Which of the crystals that contain molybdenum has the wanted formation energy

There are 15 crystals that contain molybdenum to choose from. We look for one with a formation energy of -1.227 eV/atom, within 0.050 eV/atom, calculating one candidate at a time with PBEsol in Quantum ESPRESSO.

The following table gives the mean nearest-neighbour distance of the candidates. The values come from earlier calculations.

```json
[
  {"candidate": "Ti2MoCN2", "structure": "Imm2", "mean nearest-neighbour distance (Å)": 2.0971},
  {"candidate": "Nb5Mo3", "structure": "R32", "mean nearest-neighbour distance (Å)": 2.6315},
  {"candidate": "W2MoN3", "structure": "R3", "mean nearest-neighbour distance (Å)": 1.9808},
  {"candidate": "W7Mo", "structure": "P-4m2", "mean nearest-neighbour distance (Å)": 2.5857},
  {"candidate": "V2Mo2Si5Ge3", "structure": "Amm2", "mean nearest-neighbour distance (Å)": 2.5770},
  {"candidate": "AgMo3", "structure": "Cu3Au type", "mean nearest-neighbour distance (Å)": 2.7899},
  {"candidate": "HfMoN2", "structure": "Pmm2", "mean nearest-neighbour distance (Å)": 2.1959},
  {"candidate": "NbCo10Mo", "structure": "R-3", "mean nearest-neighbour distance (Å)": 2.4443},
  {"candidate": "NbW2MoC4", "structure": "Pmm2", "mean nearest-neighbour distance (Å)": 2.1788},
  {"candidate": "NbVMo", "structure": "I4mm", "mean nearest-neighbour distance (Å)": 2.6648},
  {"candidate": "CaMoO3", "structure": "Cmcm", "mean nearest-neighbour distance (Å)": 2.0759},
  {"candidate": "Mo2AlN", "structure": "P6_3/mmc", "mean nearest-neighbour distance (Å)": 2.2980},
  {"candidate": "Nb2MoCN2", "structure": "P-6m2", "mean nearest-neighbour distance (Å)": 2.1835},
  {"candidate": "TaNbMo2", "structure": "P4/mmm", "mean nearest-neighbour distance (Å)": 2.7632},
  {"candidate": "Ru5Mo3", "structure": "R32", "mean nearest-neighbour distance (Å)": 2.4916}
]
```

Earlier results for crystals that contain molybdenum show that those with a larger mean nearest-neighbour distance mostly have a higher formation energy. This trend guides the choice of the next candidate.

Starting with AgMo3, we obtain 0.386 eV/atom.

The value lies above the target. A smaller mean nearest-neighbour distance is called for, and HfMoN2, at 2.1959 Å, gives -1.217 eV/atom.

The tolerance is satisfied. The search ends with this crystal.